The question here is which of 11 films with (100) faces has an ionisation energy of 7.3 eV, within 0.1 eV. The ionisation energy is calculated with r2SCAN in VASP, one candidate at a time. These calculations start from structures previously relaxed with PBE. Earlier calculations give the band gap for every candidate, as listed in the following table.

```
candidate         crystal structure                    film  band gap (eV)
CoSbS(100)                   Pmn2_1                   3.6 Å           0.33
Sr2PdO3(100)                   Immm                   3.6 Å           0.76
Al2InP3(100)                 Cmc2_1                  17.9 Å           2.02
GeSnO4(100)                    Cmmm                  16.3 Å           0.92
Si3SO5(100)                       –  13 Å, S at the surface           0.95
Cd3Hg2Te4Se(100)              I-4m2                   4.6 Å           1.74
MgBe2Pb2S5(100)                C2/m                  12.9 Å           1.12
Al2O3(100)                     C2/m                  11.6 Å           5.01
Sc2GeTe2Se2(100)               Imm2                   8.6 Å           0.69
LaVO4(100)                 I4_1/amd                   3.8 Å           3.78
InTe(100)                    I4/mcm                  12.9 Å           0.57
```

In earlier results for films with (100) faces, the band gap and the ionisation energy mostly rise together, those with a larger band gap having a higher ionisation energy. We follow this trend in choosing.

We begin with Si3SO5(100), which gives 4.5 eV. The value lies below the target, so the next candidate should have a larger band gap. We choose Al2InP3(100) (2.02 eV) and obtain 5.9 eV. Being below the target, this points to a larger band gap, so we try LaVO4(100) at 3.78 eV. It yields 7.1 eV. That falls short, so a crystal with a larger band gap is next. For Al2O3(100), with a band gap of 5.01 eV, we find 7.3 eV. This crystal is the one we were looking for, found after four runs.